The target is a band gap of 2.41 eV with a tolerance of 0.09 eV, among 11 crystals that contain chlorine. Calculations use optB88-vdW in VASP 6.6.1, one candidate at a time. The crystal structures had been relaxed with r2SCAN before these calculations. Known values of mean atomic mass for all candidates:

| candidate | structure | mean atomic mass (u) |
|---|---|---|
| Cd2AgCCl | P4mm | 76.0 |
| CsRbAl2Cl6 | F-43m | 48.5 |
| CsRbTl2Cl6 | F-43m | 84.0 |
| Cd2AgCCl | P4/mmm | 76.0 |
| K2AuSbCl6 | Fm-3m | 61.0 |
| K2LiSbCl6 | Fm-3m | 42.0 |
| Cd2AgCCl | Imma | 76.0 |
| K2AgSbCl6 | Fm-3m | 52.1 |
| K2CuSbCl6 | Fm-3m | 47.6 |
| K2SnCl6 | Fm-3m | 45.5 |
| K2NaSbCl6 | Fm-3m | 43.6 |

The choice follows a trend from earlier results for crystals that contain chlorine: where the mean atomic mass is higher, the band gap is mostly smaller.

The first candidate is K2LiSbCl6, with a band gap of 2.99 eV. Since the value exceeds the target, we pick K2AgSbCl6, with a higher mean atomic mass of 52.1 u. Its result is 1.29 eV. A linear estimate from the last two results places the target near a mean atomic mass of 45.4 u. The closest candidate left is K2SnCl6, at 45.5 u, which yields 2.39 eV. That matches the target of 2.41 eV, and the search among the crystals stops here.